### Search over pressure for a chosen lattice parameter a of SbI3 (R-3)

The question is at which pressure the lattice parameter a of SbI3 (R-3) reaches 7.41 Å, within 0.03 Å. This is answered by calculations with PET-MAD-S 1.6+D3(BJ) in UPET. Only a fixed set of settings can be used for the runs, namely 0, 2, 4 and 8 GPa.

The initial run was done at 4 GPa and yields 7.02 Å.

The value so far is too low. Since pressure usually shortens the lattice parameters, the next run uses 0 GPa, which gives 7.41 Å.

That lies within the tolerance, and no further runs were needed.